Crystals that contain nitrogen screened for a prescribed Fermi velocity

The aim is to identify which of 12 crystals that contain nitrogen has a Fermi velocity of 6.34 ×10⁵ m/s within 0.10 ×10⁵ m/s. Candidates are calculated one after another with RPBE in SIESTA.

Below, each candidate is listed with its mean nearest-neighbour distance from earlier calculations.

```json
[
  {"candidate": "AlWN2", "structure": "Pmm2", "mean nearest-neighbour distance (Å)": 2.14},
  {"candidate": "HfNbN2", "structure": "P4/mmm", "mean nearest-neighbour distance (Å)": 2.26},
  {"candidate": "NbMoN2", "structure": "P4/mmm", "mean nearest-neighbour distance (Å)": 2.20},
  {"candidate": "HfTiCN", "structure": "P4/mmm", "mean nearest-neighbour distance (Å)": 2.22},
  {"candidate": "CdGeN2", "structure": "P3m1", "mean nearest-neighbour distance (Å)": 1.98},
  {"candidate": "CaN2", "structure": "I4/mmm", "mean nearest-neighbour distance (Å)": 1.65},
  {"candidate": "VN", "structure": "NiAs type", "mean nearest-neighbour distance (Å)": 2.09},
  {"candidate": "SrN2", "structure": "I4/mmm", "mean nearest-neighbour distance (Å)": 1.71},
  {"candidate": "MgN2", "structure": "I4/mmm", "mean nearest-neighbour distance (Å)": 1.59},
  {"candidate": "VWN2", "structure": "Imm2", "mean nearest-neighbour distance (Å)": 2.14},
  {"candidate": "TiMoN2", "structure": "P-3m1", "mean nearest-neighbour distance (Å)": 2.16},
  {"candidate": "TiWN", "structure": "P3m1", "mean nearest-neighbour distance (Å)": 2.11}
]
```

Among crystals that contain nitrogen, earlier results show that the Fermi velocity is mostly higher where the mean nearest-neighbour distance is larger. The candidates are chosen with this in mind.

A first calculation is made for VWN2, yielding 3.73 ×10⁵ m/s.

A larger mean nearest-neighbour distance is sought in the next candidate because the last result lies below the target. This leads to HfNbN2, with 2.26 Å, which gives 8.30 ×10⁵ m/s.

Drawing a straight line through the last two points, the target should sit near a mean nearest-neighbour distance of 2.21 Å. NbMoN2 is nearest among those left, with 2.20 Å, and comes out at 5.32 ×10⁵ m/s.

From the last two results, a linear estimate points to a mean nearest-neighbour distance of roughly 2.22 Å. Among those left, HfTiCN is closest with 2.22 Å. It returns 6.31 ×10⁵ m/s.

This crystal is therefore accepted as the one looked for, and the search is concluded.